The search asks which of 11 crystals that contain chlorine has a formation energy of -0.293 eV/atom, within 0.070 eV/atom. The formation energy is calculated with PET-OMat-S in UPET 0.3.1, one candidate at a time. Values of the mean nearest-neighbour distance for all candidates, taken from earlier calculations, appear in the following table.

```
candidate     structure  mean nearest-neighbour distance (Å)
CsRbSnCl6         F-43m                               2.7596
Cs3RbCl4           Cmmm                               3.5671
RbLaCl4            R-3m                               2.9456
Na2Cu3AgCl6        P31m                               2.4112
ZnHgBiCl           P3m1                               2.6158
NiAgPCl             R3m                               2.3655
Cs2SnPbICl5        Pmmm                               3.0653
KHfAsCl2          P-6m2                               2.6795
In2Tl2IBr2Cl       P4mm                               3.2718
CsTlCl3           Fm-3m                               2.9522
Sr2PCl             R-3m                               3.0652
```

For crystals that contain chlorine, earlier results show that the mean nearest-neighbour distance and the formation energy mostly move in opposite directions, with a larger mean nearest-neighbour distance usually meaning a lower formation energy. This pattern guided which candidates were tried.

Calculating RbLaCl4 first yields a formation energy of -2.459 eV/atom. The result is too low. A crystal with a smaller mean nearest-neighbour distance is chosen next, namely NiAgPCl, with 2.3655 Å, and the calculation gives -0.244 eV/atom. This crystal is the one that was looked for, and the search stopped here.